Biaxial strain in the (10-10) plane as a control on the mean nearest-neighbour distance of FeNiPdPt (R3m)

Calculations with PBEsol in VASP 6.6.1 are used to determine the biaxial strain in the (10-10) plane at which FeNiPdPt (R3m) has a mean nearest-neighbour distance of 2.541 Å, to within 0.003 Å. No settings other than -2, -1, 0, +1 and +2 % were considered in the runs.

A first calculation at 0 % gives a value of 2.526 Å.

The current value is too low, and the physics offers a clear guide here: stretching a crystal usually moves its atoms apart. Following this, the search turns to +1 %, where the value is 2.541 Å.

With 2.541 Å at +1 %, the target is met, and the search is complete after two runs.